Among 11 crystals of the Cu3Au type, one with a mean nearest-neighbour distance of 2.64 Å within 0.01 Å is sought. PBE calculations in VASP, one candidate at a time. Mean atomic mass, already known, for each candidate:

| candidate | mean atomic mass (u) |
|---|---|
| TiPd3 | 92 |
| VZn3 | 62 |
| Ir3Si | 151 |
| Ni3Rh | 70 |
| Fe3Ni | 57 |
| LaTl3 | 188 |
| Cu3Si | 55 |
| Fe3Sb | 72 |
| FeAg3 | 95 |
| Fe3Pt | 91 |
| CoRu3 | 91 |

Among crystals of the Cu3Au type, those with a higher mean atomic mass have mostly had a larger mean nearest-neighbour distance in earlier results, which guides the search. Candidate 1 is FeAg3, with a mean nearest-neighbour distance of 2.87 Å. The value is above the target, so the next candidate has a lower mean atomic mass. This is Fe3Ni (57 u), which gives 2.54 Å. A straight line through the last two results gives a mean atomic mass of about 69 u. The nearest candidate left, Ni3Rh with 70 u, gives 2.56 Å. Since the result falls short, the next pick has a higher mean atomic mass: Fe3Pt at 91 u, yielding 2.64 Å. Close enough to 2.64 Å, so this is the crystal sought.